At which pressure does the mean nearest-neighbour distance of LaS (rock salt) come to 2.915 Å, within a tolerance of 0.002 Å? This is established through calculations with PET-MAD-S 1.6 using UPET. For this purpose, computations are limited to the values 0, 1, 2 and 3 GPa.

At 2 GPa, the first run produces a value of 2.927 Å. It is known that pressure usually brings the atoms closer together. As the value at this stage is too high, the search proceeds to 3 GPa, which gives 2.916 Å. The result is therefore close enough to the target of 2.915 Å, and the search ends after two runs.